Among 14 crystals of space group P4/mmm, one with a minimum direct gap of 0.76 eV (tolerance 0.10 eV) is sought. Candidates are calculated one after the other with PBEsol in CP2K 2026.2.

The following table lists the formation energy of each candidate, taken from earlier calculations.

| candidate | formation energy (eV/atom) |
|---|---|
| Cs2SnPbI6 | -1.1798 |
| SrMgCl4 | -2.0265 |
| KLaZr2O6 | -3.2619 |
| ZrTiSn2O6 | -2.3536 |
| LaGa2BiO6 | -2.0040 |
| ZrAl2PbO6 | -2.6152 |
| NbInPb2O6 | -1.7339 |
| SrHfAl2O6 | -3.0269 |
| Sr3Ti2SnO9 | -2.8803 |
| BaTiAl2O6 | -2.6311 |
| SrMgSe2 | -1.4614 |
| CsRbMg2F6 | -3.1922 |
| BaSrO2 | -2.6339 |
| RbHf2GaO6 | -2.7365 |

The choice of candidates is guided by earlier results for crystals of space group P4/mmm, in which a higher formation energy mostly came with a smaller minimum direct gap. The search begins with SrHfAl2O6. Its calculated minimum direct gap is 2.79 eV. The result lies above the target. We therefore move to a higher formation energy and calculate SrMgCl4 (-2.0265 eV/atom), which yields 3.14 eV. Contrary to the rule of thumb, SrMgCl4 lies further from the target than before. So the formation energy does not decide alone, and we go on. Since the value is too high, the next candidate is Cs2SnPbI6, with a higher formation energy of -1.1798 eV/atom. Its result is 0.60 eV. Following a straight line through the last two results, the target should lie near a formation energy of -1.2331 eV/atom. The closest remaining candidate, SrMgSe2 at -1.4614 eV/atom, gives 0.76 eV. This crystal therefore meets the requirement, which completes the search.